Target: an elastic constant C11 of 204 GPa for Ti3Al (P6_3/mmc), to within 1 GPa, by varying the pressure. Calculations were done with PBEsol in VASP. We can carry out calculations at 0, 1.5, 3 and 4.5 GPa, and at no other settings.

At 0 GPa the result is 197 GPa. The opening run used the end setting and fell short. Only one side of the range is left to try, so the next run uses 1.5 GPa, giving 204 GPa. That falls within the tolerance, which ends the search after two runs.